# Finding the pressure that gives AlAg (Cmmm) a desired volume per atom

Here the question is at which pressure the volume per atom of AlAg (Cmmm) comes to 16.0 Å³ (within 0.1 Å³). Calculations with r2SCAN in VASP provide the answer. Runs are available at 0, 2.5, 5 and 10 GPa and at no other settings.

The first run, at 0 GPa, gives 16.7 Å³. The value so far is too high. Since pressure lowers the volume per atom, the next run moved to 5 GPa, which gave 16.0 Å³. The run at 5 GPa gives 16.0 Å³, which meets the target, so we stop here after two runs.